Determination of the thickness of a film with (11-20) faces at which Ga3As2P (P3m1) attains a target ionisation energy

The question addressed was at which thickness of a film with (11-20) faces the ionisation energy of Ga3As2P (P3m1) attains 5.14 eV, within 0.01 eV. It was answered by PBEsol calculations performed with VASP. Only the settings 3.9, 5.9, 7.9 and 9.9 Å can be used for the runs.

The search was started at 3.9 Å. The result was 5.34 eV.

A value above the target was obtained in the first run, which used a setting at one end of the range. The search is therefore continued on the one remaining side, with 5.9 Å. The result is 5.13 eV.

The tolerance is met, and the search is concluded with two runs in total.